Adjustment of thickness of a film with (10-10) faces to set the band gap of InSb (wurtzite)

At what thickness of a film with (10-10) faces does the band gap of InSb (wurtzite) equal 1.03 eV to within 0.04 eV? This is determined by HSE06 calculations in VASP. The atomic positions and cell shapes come from an earlier relaxation with PBE. Only the settings 4, 8.1, 12.1 and 16.2 Å can be computed.

Run 1: at 4 Å, result 1.74 eV.

An extreme setting was used first and gave a value above the target. The search is thus confined to the settings on the opposite side, of which 12.1 Å is taken next. It yields 1.05 eV.

With this result the target of 1.03 eV is reached within the tolerance, and the search stops.